To find, among 10 crystals that contain gallium, the one with a minimum direct gap of 0.73 eV, within 0.10 eV, I calculated the candidates one by one using r2SCAN in VASP. The table below lists the volume per atom of each candidate, taken from earlier calculations.

\begin{tabular}{lrr}
\hline
candidate & structure & volume per atom (Å³) \\
\hline
AlGaO3 & I4/mcm & 9.34 \\
GaBAs2 & Cm & 18.04 \\
Y2GaInO6 & R3 & 12.84 \\
ZnGa4CdO8 & F-43m & 10.98 \\
Ga2BAs3 & P3m1 & 19.74 \\
Y2GaInS6 & P-6m2 & 23.74 \\
ScGa2In3N6 & C2/m & 11.42 \\
Al3Ga2InN6 & Cm & 11.52 \\
YGaO3 & Pnma & 11.03 \\
GaInAg2O4 & P-3m1 & 13.38 \\
\hline
\end{tabular}

Earlier results for crystals that contain gallium show that those with a larger volume per atom mostly have a smaller minimum direct gap, and I used this to guide the choice.

1. The search began with YGaO3, at 4.73 eV.
2. Since the result was above the target, I moved to Y2GaInS6, with a larger volume per atom of 23.74 Å³, and got 0.74 eV.

That matches 0.73 eV, so this crystal is the one the search was after.